**The share of F replaced by Cl at which LiF (rock salt) has the wanted mean nearest-neighbour distance**

The question is which share of F replaced by Cl gives LiF (rock salt) a mean nearest-neighbour distance of 1.961 Å, to within 0.030 Å. I answered it with LDA calculations in GPAW 26.7.0. Runs are only available at 0, 25, 50, 75 and 100 %.

A first run at 50 % gives 2.261 Å. Too high. With one point the direction is unclear, so a second run at 0 % gives 1.973 Å. This is within the tolerance, and the search is done.